Which biaxial strain in the (0001) plane gives Ga4Br7 (R-3m) a band gap of 2.40 eV, within 0.01 eV? Runs with r2SCAN in VASP 6.6.1 settle this. Calculations can only be run at the following settings: -0.75, 0, +0.75 and +1.5 %.

At +0.75 % the result is 2.36 eV. This is too low, and one run does not show which way to go, so a second run is made at +1.5 %. It gives 2.33 eV.

A straight line through the two latest results meets the target near −0.25 %, so the next run is at 0 %: 2.40 eV. The result agrees with the target of 2.40 eV within the tolerance, so no further runs are needed.